NbB2 (P6/mmm): which pressure gives a lattice parameter a of 3.087 Å, to within 0.001 Å? Calculations with PBE in GPAW 26.7.0 should answer this. Calculations are limited to the settings 0, 2, 4 and 6 GPa.

Starting at 0 GPa gives 3.105 Å. 2 GPa next, because the value is too high and pressure usually shortens the lattice parameters. Result: 3.099 Å. From a linear estimate the target lies at about 6.0 GPa. The run at 6 GPa, as near as is available, gives 3.087 Å. Inside the tolerance, so search finished. Total: three runs.